Among 14 crystals of four elements, a crystal with an elastic constant C12 within 7 GPa of 164 GPa is sought. Each candidate is calculated in turn with MACE-MPA-0, using MACE.

For each candidate, the volume per atom from earlier calculations is given in the table.

| candidate | structure | volume per atom (Å³) |
|---|---|---|
| HfWMo2N4 | P3m1 | 10.56 |
| LiGaSeS | P3m1 | 18.11 |
| TaAl5CuW | P4/mmm | 14.76 |
| HgSiAsN | P3m1 | 19.25 |
| HoGa3Cd2Co | P-4m2 | 19.48 |
| CoPd3Te2Se2 | P3m1 | 19.60 |
| Al2GaBN4 | P3m1 | 9.72 |
| Zr4ZnPbC2 | P-6m2 | 17.84 |
| ScAl2Ga5O12 | R3 | 9.89 |
| NiRu2Si2Ge | P4/mmm | 12.52 |
| Na6IClO2 | P4/mmm | 20.66 |
| Ti3Ni3SiGe2 | P-6 | 13.77 |
| Y3Sc2AlN6 | P3m1 | 12.64 |
| ZrNbPb2O6 | P4mm | 14.67 |

Earlier results for crystals of four elements show that those with a larger volume per atom mostly have a lower elastic constant C12. This trend guides the choice of candidates.

1. The search begins with LiGaSeS. Its elastic constant C12 is 56 GPa.
2. This is too low, so a crystal with a smaller volume per atom is next: Y3Sc2AlN6, with a volume per atom of 12.64 Å³. It gives 123 GPa.
3. Being below the target, this calls for a smaller volume per atom. HfWMo2N4, at 10.56 Å³, gives 231 GPa.
4. From a straight line through the two latest results, the target corresponds to a volume per atom of roughly 11.85 Å³. Among the remaining crystals, NiRu2Si2Ge (12.52 Å³) is closest. Its result is 160 GPa.

This result lies within the tolerance, so this crystal is the one looked for.